We have 11 crystals that contain germanium, and we want the one whose band gap comes to 3.01 eV, give or take 0.20 eV. Each candidate gets its own PBE+D3 calculation in CP2K. The geometry of each crystal comes from an earlier relaxation with PBEsol.

To guide the choice we have the mean atomic mass for all candidates, as listed here.

```
candidate          mean atomic mass (u)
SiGe2Sn (R3m)                     73.01
Mg4Si3GeN8 (P1)                   22.89
SiGeO4 (Cmmm)                     27.45
SiGeSn2O8 (Pmmm)                  38.84
Si2GeN4 (P2_1/m)                  26.40
Si3GeSn2 (P3m1)                   65.72
GeTeO4 (Cmmm)                     44.04
BaGe3SnO9 (P-6c2)                 44.14
ZnGeN2 (R3m)                      41.51
Si2GeC (Pmn2_1)                   35.20
Si3GeO8 (P321)                    23.74
```

For crystals that contain germanium, earlier results suggest that a higher mean atomic mass mostly goes with a smaller band gap. That tells us which candidate to try. First up is Si2GeC, with a band gap of 0.00 eV. With the value below the target, Mg4Si3GeN8 is tried next for its lower mean atomic mass of 22.89 u. The result is 3.78 eV. A straight line through the last two results puts the target at a mean atomic mass of about 25.40 u. Of the crystals left, Si2GeN4 comes closest with 26.40 u, and it gives 3.56 eV. The result exceeds the target. The next choice, SiGeO4, has a higher mean atomic mass of 27.45 u and gives 3.04 eV. So this crystal is the one we wanted, and we are done.